The question: which of 11 crystals that contain aluminium has a formation energy of −2.1416 eV/atom, within 0.0800 eV/atom? The formation energy is calculated with PBEsol in VASP, one candidate at a time. Earlier calculations give the volume per atom of each candidate. The table lists these values.

| candidate | structure | volume per atom (Å³) |
|---|---|---|
| Al2GaBiO6 | Pm | 11.3 |
| AlCd2AgS4 | I-42m | 22.7 |
| Al3InCd2O8 | Cm | 11.4 |
| AlGa2In3As6 | P-4m2 | 25.4 |
| Al2Ga3As2P3 | R3m | 21.2 |
| HfAlPd2 | P4/mmm | 15.6 |
| Ti2MnAl2FePt2 | P-4m2 | 13.4 |
| AlSnTe2 | P4/mmm | 27.9 |
| YScAl2N4 | R3m | 10.5 |
| LaAlFe2O6 | R32 | 10.4 |
| AlCuBi2P2 | C2 | 21.9 |

For crystals that contain aluminium, volume per atom and formation energy tend to rise together. A larger volume per atom mostly means a higher formation energy. This trend steers the search.

Starting with AlGa2In3As6, we obtain −0.2554 eV/atom. Above the target, so we move to a smaller volume per atom. Al2GaBiO6 (11.3 Å³) yields −2.2293 eV/atom. Drawing a straight line through the last two results gives about 11.9 Å³ for the volume per atom. Of those left, Al3InCd2O8 (11.4 Å³) is nearest: −2.1681 eV/atom. This is the crystal we wanted. No further candidates are needed.